One candidate at a time, the band gap of 12 crystals that contain phosphorus is calculated with G0W0@PBE in VASP until one comes to 2.17 eV within 0.04 eV. Before the calculations, the structures were relaxed using PBE.

The candidates are listed below with their mean atomic mass, which is already known.

\begin{tabular}{lrr}
\hline
candidate & structure & mean atomic mass (u) \\
\hline
Al3SbAsP & Cm & 51 \\
AlGa2SbP2 & I-4m2 & 58 \\
AlGa2In3P6 & Pm & 58 \\
AlGa3P4 & Cm & 45 \\
Al2Ga2AsP3 & Pmm2 & 45 \\
Sc2BeP2S & P-6m2 & 32 \\
Al5GaAs5P & Pm & 51 \\
Ga3SbAsP & Cm & 73 \\
Al4As3P & P3m1 & 45 \\
Ga3InP4 & Cm & 56 \\
Ga3InP4 & R3m & 56 \\
GaP & wurtzite & 50 \\
\hline
\end{tabular}

Earlier results suggest that, within crystals that contain phosphorus, the band gap is mostly smaller where the mean atomic mass is higher. This informs the next choice. The search starts with Ga3SbAsP, which gives 0.85 eV. The result falls short, so a lower mean atomic mass is tried: AlGa3P4, at 45 u, gives 2.16 eV. The search ends with this crystal, which meets the target after two runs.